**Search over biaxial strain in the (010) plane for a chosen in-plane stress of HfNb3N4 (Pmm2)**

We want the biaxial strain in the (010) plane at which HfNb3N4 (Pmm2) has an in-plane stress of 5.38 GPa, to within 1.00 GPa. To find it we run PBEsol in VASP 6.6.1 at several settings. Only -1.5, -0.75, +0.75 and +1.5 % are available as settings for a run.

Our first setting is -1.5 %. It gives -11.09 GPa.

Our last value was too low, and since more stretching needs more tensile stress, we know where to look next. The run at +0.75 % gives 5.08 GPa. This is close enough to the target of 5.38 GPa, and the search stops after two runs.